Task: find the biaxial strain in the (001) plane at which the strain normal to the plane of Sr3Mo2O7 (I4/mmm) reaches −0.88 %, within 0.20 %. Calculations with PET-OMAD-S in UPET 0.3.1 answer this. Runs are possible only at -2, -1, +1 and +2 %.

The first run, at −1 %, gives 0.84 %. Because a crystal that is stretched in a plane usually gets thinner across it, a value that is too high calls for a move toward +2 %. There the result is −1.44 %. By a linear estimate, the target lies near +1.3 %. The next run uses the nearest setting, +1 %, and returns −0.79 %. Close enough to −0.88 %. The search stops after three runs.